We look for the biaxial strain in the (0001) plane that gives GaBSbP (P3m1) a band gap of 0.46 eV, within 0.02 eV, using PBE calculations in FLEUR MaX-R8.1. Structures were not relaxed with the method used here but earlier, with PBEsol. The settings that can be run are 0, +1.5, +3 and +4.5 %, and nothing in between.

The search begins at 0 %, which gives 0.67 eV. Since the starting setting was an extreme one and its result came out too high, the search can only move in one direction. Trying +1.5 % gives 0.66 eV.

Further along the same way, at +3 %, the result is 0.45 eV. The target of 0.46 eV is now met within the tolerance, and the search is complete. An interpolated setting for exactly 0.46 eV would be about +2.93 %.